### The pressure at which Al2B4PN5 (Cm) reaches the wanted volume per atom

Our aim was to tune the pressure until the volume per atom of Al2B4PN5 (Cm) came within 0.02 Å³ of 11.66 Å³. All runs were done in the unnamed code with r2SCAN+rVV10. The calculations could be done at 0, 0.5, 1 and 1.5 GPa only.

At 0 GPa, the result is 11.98 Å³. So far the value is too high. We know that pressure lowers the volume per atom, so the next step was 0.5 GPa, which gave 11.81 Å³. From a straight line through the last two runs we expect the target at about 0.94 GPa. The nearest setting is 1 GPa, giving 11.66 Å³. This is close enough to 11.66 Å³, and we are done after three runs.

All of the runs described so far are summarised in the table below, in the order in which they were made.

| pressure (GPa) | volume per atom (Å³) |
|---|---|
| 0 | 11.98 |
| 0.5 | 11.81 |
| 1 | 11.66 |